**A crystal with a given electron affinity among films that contain phosphorus**

Among 11 films that contain phosphorus, we look for one with an electron affinity of 4.5 eV, to within 0.1 eV. Candidates are calculated one after another with RPBE in GPAW. The geometries are those obtained by relaxing each crystal with PBEsol.

Before the search, the band gap of each candidate is known from previous calculations, as listed below.

\begin{tabular}{lrrr}
\hline
candidate & crystal structure & film & band gap (eV) \\
\hline
AlGa3As2P2(010) & Cm & 7.9 Å & 1.219 \\
GaInSbP(11-20) & R3m & 8.4 Å & 0.939 \\
GaP(110) & zinc blende & 11.5 Å & 1.206 \\
AlGa2SbP2(11-20) & – & 8 Å, Sb at the surface & 0.951 \\
Al5As2P3(100) & Imm2 & 7.9 Å & 1.347 \\
Al2Ga4BiSbP4(11-20) & – & 8 Å, Bi at the surface & 0.905 \\
BP(10-10) & – & 8 Å, B at the surface & 0.701 \\
In2SbP(11-20) & R3m & 6.6 Å & 0.377 \\
GaIn2P3(100) & I-4m2 & 4.0 Å & 1.602 \\
Ga4Sb2AsP(010) & Cm & 6.2 Å & 0.159 \\
GaBP2(11-20) & P3m1 & 3.5 Å & 1.316 \\
\hline
\end{tabular}

Earlier results hold a useful trend for films that contain phosphorus. Their electron affinities mostly fall as their band gaps rise, so a larger band gap points to a smaller electron affinity, and this guides the choice.

The first candidate is BP(10-10), with an electron affinity of 4.3 eV. Too low, so we move to a smaller band gap. For In2SbP(11-20), with 0.377 eV, the result is 4.3 eV. Below the target: the next choice is Ga4Sb2AsP(010), with a smaller band gap of 0.159 eV, giving 4.5 eV. The match is within the tolerance, so the search over crystals is complete.